Among 8 crystals of the NiAs type, one with a longitudinal speed of sound within 0.200 km/s of 4.515 km/s is sought. Calculations with PET-OMat-S in UPET are run for one candidate at a time. Already available for all candidates is the mean atomic mass, given in this table.

| candidate | mean atomic mass (u) |
|---|---|
| MoN | 55.0 |
| NbP | 61.9 |
| InTe | 121.2 |
| MoAs | 85.4 |
| AuSn | 157.8 |
| HfN | 96.2 |
| ZrSe | 85.1 |
| AuBi | 203.0 |

Earlier results for crystals of the NiAs type show that those with a higher mean atomic mass mostly have a lower longitudinal speed of sound. This guides the choice of candidates. For MoN, the first candidate, the result is 7.445 km/s. The result exceeds the target. Moving to a higher mean atomic mass, the next candidate is InTe (121.2 u), which gives 3.144 km/s. A straight line through the last two results puts the target at a mean atomic mass of about 100.1 u. Of the remaining candidates, HfN comes nearest (96.2 u), and it gives 5.625 km/s. No crystal was found. The search rule, together with the values computed so far, places the wanted mean atomic mass between 96.2 u and 121.2 u. None of the candidates not yet computed lies in this window. For reference, the nearest result was that of HfN: 5.625 km/s.